Which of 11 crystals of space group Pm has a minimum optical phonon frequency of 129 cm⁻¹ within 2 cm⁻¹? The minimum optical phonon frequency is calculated with PET-OMat-S in UPET 0.3.1, one candidate at a time.

From earlier calculations, the candidates have the following bulk moduli.

```
candidate    bulk modulus (GPa)
CoNi2PtB4                268.02
TiCo4Ni3Si4              193.77
Co2PtRuSi4               187.81
Ni4Pt3RuSi8              170.79
Al6As5P                   69.94
PtRuSiGe                 175.89
ZrZnAl2N4                157.99
VCo4Ni3Si4               201.44
CoNi7Si3Ge               189.51
Ni2PtIrSi4               178.17
VNi2PtSi4                158.23
```

Among crystals of space group Pm, a higher bulk modulus has mostly gone with a higher minimum optical phonon frequency in earlier results. The choice is guided by this. Al6As5P comes first and gives 65 cm⁻¹. Since the result is too low, we turn to a higher bulk modulus and take VCo4Ni3Si4 (201.44 GPa). It gives 89 cm⁻¹. A higher bulk modulus should raise the result, so CoNi2PtB4 (268.02 GPa) is calculated next, giving 129 cm⁻¹. This is the crystal sought, and the search ends.